The question is at which number of layers the band gap of GeBiTe3 (P-31m) reaches 0.968 eV, within 0.030 eV. I answer it with LDA calculations in VASP. The geometries come from an earlier relaxation with r2SCAN+D3(BJ). Only the following settings can be run: 1, 2, 3 and 4 layers.

The first run, at 2 layers, gives 0.609 eV.

The result lies below the target. To see which way the value moves, I made a second run at 3 layers. It comes out at 0.470 eV.

The change went the wrong way, so the next setting is 1 layer, on the opposite side. It yields 0.965 eV.

This value is acceptable, and I stopped the search.